**How the pressure controls the volume per atom of HgS (rock salt)**

Calculations with PBE in GPAW are used to find a pressure for HgS (rock salt). At that setting, the volume per atom should equal 21.440 Å³ within 0.100 Å³. Only the settings 0, 2, 4, 6 and 8 GPa can be computed. Values between them are not available.

We begin at 6 GPa. The result is 20.121 Å³. So far the result is too low. It is known that pressure lowers the volume per atom. The search therefore moves to 4 GPa. The value there is 20.566 Å³.

Drawing a straight line through the last two points, we expect the target near 0.1 GPa. The run at 0 GPa, the nearest setting, gives 21.670 Å³. The target is enclosed by the runs at 0 GPa and 4 GPa. We therefore try 2 GPa, between them, and obtain 21.075 Å³. No available setting meets the target. The results for 0 GPa and 2 GPa enclose 21.440 Å³, yet both fall outside the tolerance. Of these, 0 GPa comes nearest, with 21.670 Å³. Linear interpolation places the target at about 0.8 GPa.